### Distance to the site's neighbours of Co3Ni4Pt (P4/mmm) as a function of share of Ni replaced by Cu

For Co3Ni4Pt (P4/mmm), the distance to the site's neighbours depends on the share of Ni replaced by Cu. This search finds the share of Ni replaced by Cu that gives a distance to the site's neighbours of 2.5496 Å, within 0.0010 Å. The calculations are done with PBEsol in VASP. Only the settings 0, 6.25, 12.5 and 25 % are available for runs.

The first run is at 6.25 %. It gives 2.5460 Å. The target is higher than this result. A second point is needed to find the direction. At 25 %, the value is 2.5710 Å. Since the target lies between the values at 6.25 % and 25 %, the search narrows to that range. The next setting is 12.5 %. It gives 2.5491 Å. This meets the tolerance. The workflow ends the search. An interpolation between the runs puts the exact value of 2.5496 Å at about 12.79 %.